Candidates among films that contain indium for a wanted work function

I looked for a work function of 4.62 eV, within 0.03 eV, among 11 films that contain indium. Each candidate was calculated in turn, using PBEsol in GPAW 26.7.0.

The table lists the mean nearest-neighbour distance of every candidate. These values come from earlier calculations.

```
candidate,crystal structure,film,mean nearest-neighbour distance (Å)
InP(110),rock salt,3.9 Å,2.530
In2WMoAs2(010),C2/m,8.3 Å,2.612
Y2In3Tl3(111),–,"10 Å, Tl at the surface",3.173
Ca2In(010),Pnma,5.3 Å,3.231
GaIn4Te5(100),C2/m,12.4 Å,2.941
Al2In(11-20),CdI2 type,4.5 Å,2.913
InAg(110),–,"10 Å, Ag at the surface",2.799
InAuPdSn(11-20),P3m1,6.3 Å,2.694
In8CuAu(010),C222,6.0 Å,2.730
Ga3In(0001),–,"12 Å, In at the surface",2.681
InAu(110),–,"8 Å, Au at the surface",2.922
```

For films that contain indium, earlier results show a clear trend. A larger mean nearest-neighbour distance usually means a smaller work function. So I picked candidates with that in mind.

The first run was for Ca2In(010). It gave a work function of 2.87 eV. The result was below the target. So I went to a smaller mean nearest-neighbour distance and chose InP(110) (2.530 Å). That gave 4.68 eV. A linear estimate from the last two results points to a mean nearest-neighbour distance near 2.553 Å. The closest remaining candidate is In2WMoAs2(010) (2.612 Å). The result was 4.21 eV. The search came up empty after three runs. For a target of 4.62 eV, the results and the search rule say the mean nearest-neighbour distance should lie between 2.530 Å and 2.612 Å. No untried candidate does. InP(110) was the closest, at 4.68 eV.